## The strain along [0001] under uniaxial stress at which Zn4SeS3 (P3m1) reaches a given band gap

The runs below search for the strain along [0001] under uniaxial stress that gives Zn4SeS3 (P3m1) a band gap of 2.85 eV, allowing 0.01 eV either way. They were done with HSE06@PBE in GPAW. All crystal structures in this set come from an earlier relaxation with LDA. The settings covered by the runs are -1, 0, +1 and +2 %. No other settings can be checked with this data.

The first run, at 0 %, gives 2.93 eV. The value is above the target, and a single run does not show the direction to take. A second run at -1 % gives 3.00 eV. The last two runs define a straight line that meets the target at about +1.1 %. The nearest setting available is +1 %, where the calculation gives 2.85 eV. The result is within the tolerance, so the search stops here.